Target: maximum zone-centre phonon frequency without LO shift equal to 649.7 cm⁻¹ within 10.0 cm⁻¹, among 9 crystals that contain oxygen. Method AM05, code Quantum ESPRESSO, one candidate per run. The mean nearest-neighbour distance of each candidate is known from earlier calculations:

\begin{tabular}{lr}
\hline
candidate & mean nearest-neighbour distance (Å) \\
\hline
BaTiO3 (R3m) & 2.05 \\
PdO (P4\_2/mmc) & 2.03 \\
BaZrO3 (cubic perovskite) & 2.27 \\
CsNbO3 (P4mm) & 2.11 \\
PtO (P4\_2/mmc) & 2.04 \\
LuYO3 (P3m1) & 2.22 \\
ScNbO4 (P-4m2) & 2.00 \\
TiCO4 (F-43m) & 1.45 \\
NbAlO4 (P-4m2) & 1.90 \\
\hline
\end{tabular}

Earlier results for crystals that contain oxygen show that those with a larger mean nearest-neighbour distance mostly have a lower maximum zone-centre phonon frequency without LO shift. That guides the choice here.

1. BaTiO3 first: 529.2 cm⁻¹.
2. The result is too low. NbAlO4, whose mean nearest-neighbour distance is 1.90 Å and so smaller, gives 727.1 cm⁻¹.
3. A straight line through the last two results puts the target at a mean nearest-neighbour distance of about 1.96 Å. The closest remaining candidate is ScNbO4 (2.00 Å), which gives 652.7 cm⁻¹.

This crystal meets the target within the tolerance. Total: three runs.